The task was to determine the biaxial strain in the (100) plane that brings the volume per atom of AgAu (P4/mmm) to 18.066 Å³ within 0.020 Å³. I used PBE in GPAW 26.7.0 for this. The calculations can only be carried out at -0.5, 0, +0.5 and +1 %, so the answer is limited to these settings.

The starting point was 0 %, where the result was 17.953 Å³. It is known that stretching a crystal usually gives it more volume. As the value was too low, the next run used +1 %, and the result was 18.160 Å³. A linear estimate based on the last two runs gives about +0.55 %, so I took the nearest available setting, +0.5 %. It gave 18.054 Å³. As this is within the tolerance, no further runs were needed. The search took three runs in total.